## Films with (110) faces: selection by ionisation energy

Using r2SCAN in the unnamed plane-wave code, the ionisation energy is calculated for candidates from a set of 10 films with (110) faces, one after another, until one reaches 7.302 eV within 0.100 eV. From earlier calculations, the band gap is known for every candidate. The values are shown below.

| candidate | crystal structure | film | band gap (eV) |
|---|---|---|---|
| LaSO(110) | Cmce | 5.4 Å | 2.484 |
| GeSn4Te5(110) | I4 | 13.9 Å | 1.010 |
| ThSiO4(110) | I4_1/amd | 10.1 Å | 4.739 |
| BAs(110) | zinc blende | 11.9 Å | 0.421 |
| HfSiO4(110) | I4_1/amd | 9.4 Å | 5.072 |
| ZrO2(110) | P2_1/c | 7.3 Å | 4.307 |
| Ba2YNbO6(110) | Fm-3m | 8.9 Å | 2.736 |
| HfO2(110) | Pca2_1 | 3.6 Å | 4.765 |
| GaSb(110) | zinc blende | 17.1 Å | 0.689 |
| Ba3ZnN2O(110) | P4/mmm | 14.4 Å | 0.616 |

For films with (110) faces, earlier results show a general trend: where the band gap is larger, the ionisation energy is mostly higher. This trend guides the choice.

Starting with GaSb(110), the search obtains an ionisation energy of 4.673 eV.

This is too low, so the next candidate should have a larger band gap: ZrO2(110), with 4.307 eV. It gives 6.285 eV.

Since the result is below the target, a crystal with a larger band gap is chosen next. This is HfSiO4(110), whose band gap is 5.072 eV, and its result is 8.217 eV.

The last two results, joined by a straight line, indicate a band gap of about 4.710 eV. The next candidate is therefore ThSiO4(110), whose band gap of 4.739 eV is closest, and the calculation gives 7.272 eV.

Since this result is within the tolerance of the target value, the search among the candidates is complete.